**C (diamond): finding the strain along [111] under uniaxial stress that gives a chosen volume per atom**

At what strain along [111] under uniaxial stress does the volume per atom of C (diamond) reach 5.51 Å³, within 0.01 Å³? Calculations with PBEsol in Quantum ESPRESSO answer this question. Runs are possible at -2.4, -1.2, 0, +1.2 and +2.4 % and at no other setting.

The search starts at 0 %, where the value is 5.63 Å³. At this stage the value is too high. Because stretching a crystal usually gives it more volume, the search moves to -2.4 %. The result is 5.51 Å³. With this result the target is met within the tolerance. In total the search took two runs.